Which biaxial strain in the (001) plane brings the volume per atom of Si3GeC6 (Cm) to 10.14 Å³, within 0.03 Å³? Calculations with PBE, done in Quantum ESPRESSO, settle this. The available settings are -2, -1, 0, +1 and +2 %. No other setting can be run.

The search starts at 0 %. The result is 9.88 Å³. Result so far: too low. From physics, stretching a crystal usually gives it more volume. The search therefore continues with +2 %, which gives 10.16 Å³. This lies within the tolerance. The search is complete after two runs.